### Searching over the biaxial strain in the (0001) plane to reach a target mean nearest-neighbour distance for ZrS2 (CdI2 type)

Our goal was a mean nearest-neighbour distance of 2.550 Å, within 0.001 Å, for ZrS2 (CdI2 type). The question was which biaxial strain in the (0001) plane gave this, and we found out by calculation with PBE+D3(BJ) in GPAW 26.7.0. We could only run calculations at -1.5, -1, -0.5 and 0 %, so we limited the search to these settings.

We started at -1.5 % and got 2.543 Å. We were too low at this stage. Since stretching a crystal usually moves its atoms apart, we moved to -1 %, on the side that should correct this. That run gave 2.546 Å. From the last two points, a straight line gave about -0.33 % for the target. The nearest available setting was -0.5 %. It gave 2.550 Å. That was close enough, and the search ended here.

The table below lists all the runs described above, in the order in which they were made.

```
strain (%),mean nearest-neighbour distance (Å)
-1.5,2.543
-1,2.546
-0.5,2.550
```